Question: at which pressure does the band gap of GaAlSb2 (P-4m2) reach 0.550 eV, within 0.010 eV? Answered by calculations with PBEsol in Quantum ESPRESSO. Only the settings 0, 2, 4 and 6 GPa are available for calculation.

At 0 GPa, the first run gives 0.415 eV.

Since the first run already sat at an end of the range and came out too low, every remaining candidate lies on one side of it. Next: 4 GPa. Result: 0.555 eV. The result lies within the tolerance around the target 0.550 eV. The search stops after two runs.